This entry documents a search for the biaxial strain in the (0001) plane at which TiNbAl2Ru4 (R-3m) attains an in-plane stress of −1.73 GPa (tolerance 0.40 GPa), using PET-OMat-S in UPET. Results exist for the settings -1, -0.5, +0.5 and +1 % only. Intermediate settings were not computed.

The run at −1 %, the first of the series, gives −3.72 GPa.
As more stretching needs more tensile stress, and the value obtained so far was too low, the search continued with −0.5 %. The result was −1.84 GPa.
As the result falls within the tolerance, the search is complete.